At which share of In replaced by Ga does the lattice parameter c of InTlSe2 (I4/mcm) reach 6.803 Å, within 0.020 Å? We answer this with r2SCAN calculations in VASP 6.6.1. Runs can be performed at 0, 25, 50, 75 and 100 %, but not at any intermediate setting.

A first run at 100 % gives 6.458 Å. Starting from an extreme setting, the first result came out too low. This leaves the settings on one side only, and the next run, with 50 %, yields 6.694 Å. By a linear estimate the target lies near 27 %. The nearest setting we can use is 25 %, which gives 6.795 Å. This matches the target of 6.803 Å within the tolerance, so the search ends.